To establish the strain along [111] under uniaxial stress at which the volume per atom of Cr4GaCuS8 (F-43m) equaled 17.736 Å³ to within 0.020 Å³, a series of MACE-MPA-0 calculations was run in MACE. Only the settings -2, -1, 0, +1 and +2 % were available for the calculations.

The search began at −2 %, which gave 17.657 Å³.

The value obtained so far was too low. Since stretching a crystal usually gives it more volume, the search moved to 0 %, which gave 17.818 Å³.

A straight line through the last two runs reached the target at about −1.0 %. The nearest available setting, −1 %, gave 17.738 Å³.

This met the target of 17.736 Å³ within the tolerance, completing the search after three runs.